## Looking through crystals that contain zinc for the right elastic constant C13

Which of 15 crystals that contain zinc has an elastic constant C13 of 26.51 GPa, to within 4.00 GPa? We calculate the elastic constant C13 for one candidate at a time, using SevenNet-0 in SevenNet. The table below lists the volume per atom of each candidate, taken from earlier calculations.

```
candidate   structure  volume per atom (Å³)
Zn4CuO5         I-4m2                12.280
ZnSiSb2          P3m1                28.540
MgZn5S6            R3                20.727
ZnCuO2          P-4m2                12.102
Zn6SeSO4        P-3m1                12.290
Zn5PbTe6         P3m1                31.873
MgZnGe2O6          R3                10.220
MgZnCd2S4         R3m                23.841
MgZnSeS          P3m1                23.343
ZnS          wurtzite                20.265
Zn3Pt2       P6_3/mmc                17.564
ZnHgTeSe          R3m                29.967
Mg6ZnO7        I4/mmm                 9.720
ZnAl3FeNi3       P4mm                11.955
Zn2Ga2CdO6        R3m                12.225
```

A helpful pattern from earlier results on crystals that contain zinc is that a larger volume per atom usually comes with a lower elastic constant C13. We follow it when choosing.

1. The first candidate is ZnAl3FeNi3. Its elastic constant C13 comes out as 156.07 GPa.
2. The result is above the target, so the next candidate should have a larger volume per atom. We choose ZnHgTeSe, with 29.967 Å³, and get 31.09 GPa.
3. Fitting a straight line to the last two results, we expect the target near a volume per atom of 30.627 Å³. We try Zn5PbTe6, the nearest remaining candidate at 31.873 Å³, and get 26.57 GPa.

That is close enough to the target of 26.51 GPa, so the search ends with this crystal.